So, for Zn2In2O5 (P6_3/mmc): which biaxial strain in the (0001) plane brings its minimum direct gap to 3.236 eV, to within 0.005 eV? We'll work it out with PBE0@PBE, using GPAW 26.7.0. The atomic positions and cells were relaxed with PBEsol first. We can only run it at 0, +1, +2 and +3 %, so those are the settings to pick from.

Starting at 0 %, we get 3.246 eV. Too high on the first try, and that was at the end of the range, so there is nothing further in that direction. We go to +2 %, which comes out at 3.191 eV. Somewhere between 0 % and +2 % is where we want to be. At +1 %, which lies in that range, we get 3.221 eV. No available setting hits the target. The results for 0 % and +1 %, which are next to each other, lie on either side of 3.236 eV, but both fall outside the tolerance. The closest is 0 %, with 3.246 eV. Linear interpolation between them gives about +0.4 %.

Here is the whole sequence of runs, first to last.

```
strain (%)  minimum direct gap (eV)
0                             3.246
2                             3.191
1                             3.221
```